Which of 11 crystals that contain gold has a minimum direct gap of 1.69 eV, within 0.09 eV? We calculate the minimum direct gap one candidate at a time with HSE06 in the unnamed code.

The table lists the formation energy of each candidate from earlier calculations.

```
candidate           formation energy (eV/atom)
AlGa2Au3O6 (C2/m)                        −1.43
In2AgAuS4 (I-4)                          −0.47
AlInAu2O4 (R-3m)                         −1.37
AlAuS2 (I-42d)                           −0.71
GaAuS2 (I-42d)                           −0.45
LaZnAuSb2 (P3m1)                         −0.71
AlGaAu2O4 (R-3m)                         −1.55
ScAuO2 (P6_3/mmc)                        −2.33
Zn2AlAuTe4 (I-42m)                       −0.51
AlAuTe2 (I-42d)                          −0.41
GaInAu2S4 (I-4)                          −0.42
```

We use a trend from earlier results for crystals that contain gold: where the formation energy is higher, the minimum direct gap is mostly smaller. We calculate AlAuS2 first and get 1.90 eV. Since the result is too high, the next candidate has a higher formation energy: Zn2AlAuTe4, at −0.51 eV/atom, giving 1.64 eV. This crystal is the one we were looking for.